We search for the biaxial strain in the (10-10) plane that brings the band gap of BiFeO3 (R3c) to 1.97 eV, with a tolerance of 0.01 eV. Each run uses r2SCAN in the unnamed plane-wave code. The calculations can be set up for the following settings and no others: -2, -1, 0, +1 and +2 %.

The search begins at -2 %, with a result of 1.85 eV. The first result, taken at an end of the range, was too low. This leaves only one direction open. Running with -1 % gives 1.89 eV. From the last two runs, a linear estimate gives roughly +1.0 %. The nearest setting is +1 %, with a result of 1.95 eV. A straight line through the last two runs reaches the target at about +1.7 %. The nearest available setting is +2 %, which gives 1.97 eV. This meets the target of 1.97 eV within the tolerance, and the search stops.